### Picking a crystal by its density from crystals that contain oxygen

Which of 12 crystals that contain oxygen has a density of 3.88 g/cm³, within 0.20 g/cm³? We calculate the density for one candidate at a time, with PBEsol+D3(BJ) in VASP.

For guidance we use the mean atomic mass, which is known for all candidates:

```
candidate                  mean atomic mass (u)
BiClO (P4/nmm)                               87
SnO (P4/nmm)                                 67
LuIO (P4/nmm)                               106
Al2O3 (R-3c)                                 20
BaTiO3 (R3m)                                 47
BaTiO3 (cubic perovskite)                    47
ZnO (wurtzite)                               41
HfO2 (P2_12_12)                              70
CSO (R3m)                                    20
FeO (rock salt)                              36
SnO2 (rutile)                                50
ZnO (Cmmm)                                   41
```

We can use a trend from earlier results: in crystals that contain oxygen, a higher mean atomic mass usually comes with a higher density.

Starting with LuIO, we get a density of 8.39 g/cm³. That is too high, so the next crystal should have a lower mean atomic mass: SnO2, with 50 u. It gives 6.93 g/cm³. This lies above the target. A crystal with a lower mean atomic mass comes next, namely Al2O3 (20 u), and the result is 4.02 g/cm³. This is the crystal we were looking for.